## Finding a target refractive index among crystals of three elements

This part of the data set asks which of 11 crystals of three elements has a refractive index of 1.831, within 0.040. The refractive index is calculated for one candidate at a time with PBEsol in VASP. Earlier calculations give the band gap for every candidate, as shown in the following table.

```
candidate,structure,band gap (eV)
SiC2N4,Pn-3m,4.2
Li2BrCl,P4/mmm,5.6
Mg2GeO4,P-3m1,3.4
GeCO4,I-4,4.6
YGaO3,Pnma,4.0
LaScO3,R-3c,4.0
Sr2PBr,R-3m,1.4
KZnF3,cubic perovskite,3.6
HfTiO4,Pmmn,2.2
Li8SnO6,P6_3cm,2.3
Tl3AsO3,R3m,1.2
```

Among crystals of three elements, earlier results suggest that the refractive index mostly falls as the band gap rises. The search uses this to choose the next candidate.

The search begins with HfTiO4, which gives 2.595. Too high, so the next choice is GeCO4, whose band gap is larger (4.6 eV). The result is 1.764. By a linear estimate from the last two results, the target corresponds to a band gap near 4.4 eV. The closest remaining candidate is SiC2N4 (4.2 eV), which yields 1.616. SiC2N4 did not follow the rule of thumb: its result lies further from the target. The band gap is therefore not all that matters. The search goes on. To bring the result up, the search picks a crystal with a smaller band gap: Mg2GeO4 (3.4 eV). It gives 1.779. The last result is too low, so a crystal with a smaller band gap is next: Li8SnO6, whose band gap is 2.3 eV. It gives 1.803. With this result the search is complete. It took five runs in total.